At which thickness of a film with (11-20) faces does the surface energy of B2PN (R3m) reach 1.1 J/m², within 0.1 J/m²? We answer this with PBEsol calculations in GPAW. Calculations can be done at 4.3, 7.2, 10.1 and 13 Å only, which sets the resolution of the answer.

At 7.2 Å, the first result is 0.7 J/m². The result falls short of the target. To find the direction, we run at 10.1 Å and obtain 0.6 J/m². Since the last step moved away from the target, we try 4.3 Å on the other side. The result is 1.1 J/m². The result is close enough to 1.1 J/m², and no further runs are needed.